The target is a Debye temperature of 349 K, with a tolerance of 7 K. There are 10 crystals of space group P4/mmm that contain lead to choose from. We calculate them one at a time, with PET-OMat-S in UPET 0.3.1.

The next table shows one known value per candidate. It is the volume per atom, taken from earlier calculations.

```
candidate   volume per atom (Å³)
Cs2HgPbBr6                  40.1
MgPbS2                      23.2
Sn3PbSe2S2                  27.0
SnPb3Te2S2                  31.1
Pb2SeS                      28.6
SnPbTe2                     34.3
Mn6GePb                     13.2
Cd7Pb                       24.4
Cs2CdPbBr6                  39.3
Cs2ZnPbBr6                  37.8
```

Earlier results for crystals of space group P4/mmm that contain lead show a trend. Those with a larger volume per atom mostly have a lower Debye temperature. We use this to guide our choice.

First we calculate Cd7Pb. The result is 78 K.

This falls short of the target. Next we look for a smaller volume per atom. We take Mn6GePb, whose volume per atom is 13.2 Å³. It yields 352 K.

This crystal is the one we wanted. The search ends after two runs.